The aim is to find the pressure at which the mean nearest-neighbour distance of Ti2NiMo3 (Cm) equals 2.617 Å, within a tolerance of 0.001 Å. The calculations use PBE in VASP. The set of settings at which calculations were possible is limited to 0, 1.5, 3 and 6 GPa.

The search begins at 1.5 GPa, where the value obtained is 2.623 Å.
The value obtained so far is too high. Since pressure usually brings the atoms closer together, the next run uses 3 GPa, which gives 2.617 Å.
The result is therefore within the tolerance, and the search concludes.